The task: find the biaxial strain in the (11-20) plane at which LaCrGe3 (P6_3/mmc) has a mean nearest-neighbour distance of 2.61 Å, give or take 0.01 Å. Each trial is a PET-OMat-S calculation run in UPET. The available settings are limited to -1.5, 0, +1.5 and +3 %.

Run one is at 0 % and yields 2.63 Å.

The current value is too high, and stretching a crystal usually moves its atoms apart. Both together point to -1.5 % as the next setting. Running it gives 2.61 Å. The result falls within the tolerance, so the search is finished after two runs.